The question here concerns ZrHfO4 (P4/mmm): what pressure brings its band gap to 4.615 eV, give or take 0.005 eV? Calculations with mBJ, carried out in VASP 6.6.1, provide the answer. The structures used here were not relaxed with the same method but had been relaxed beforehand with PBE. Runs can be made at 0, 2, 4 and 8 GPa, but not at values in between or beyond these.

Starting at 8 GPa, we obtain 4.698 eV. With the first setting at the end of the range giving a value that is too high, there is only one direction left in which to look. The search therefore continues with 4 GPa, which yields 4.646 eV.

From the last two points, a straight line hits the target at about 1.6 GPa. Running at 2 GPa, as close as the settings allow, yields 4.618 eV. The result is close enough to the target value of 4.615 eV to fall within the tolerance, and the search is complete after three runs.

The runs described above are gathered in the table that follows, arranged in the order in which they were performed.

\begin{tabular}{lr}
\hline
pressure (GPa) & band gap (eV) \\
\hline
8 & 4.698 \\
4 & 4.646 \\
2 & 4.618 \\
\hline
\end{tabular}